**Fe2PdRu (P4/mmm): search over pressure for a target lattice parameter a**

Using MACE-MPA-0 in MACE, I vary the pressure until the lattice parameter a of Fe2PdRu (P4/mmm) is 3.002 Å to within 0.002 Å. Runs are possible at 0, 2, 4, 6 and 8 GPa and at no other setting.

Starting at 8 GPa, I get 2.993 Å. So far the result is too low. I know that pressure usually shortens the lattice parameters, so the next setting to try was 4 GPa. It gave 3.011 Å. The last two runs, joined by a straight line, point to about 6.0 GPa. The closest I can take is 6 GPa, which gives 3.002 Å. Close enough to 3.002 Å. Search done.